The question is at which biaxial strain in the (001) plane the minimum direct gap of ZnF2 (rutile) equals 3.567 eV, to within 0.005 eV. It is answered by PBE calculations carried out in GPAW. Runs are available only at the following settings: 0, +0.8, +1.6 and +2.4 %.

The first run is made at +1.6 % and gives 3.521 eV. Result too low. To establish the direction, the next run is at +0.8 %: 3.487 eV. The last two results, joined by a straight line, put the target near +2.68 %. The run is made at +2.4 %, the closest available setting, and gives 3.564 eV. The result agrees with the target of 3.567 eV within the tolerance. The search is complete after three runs.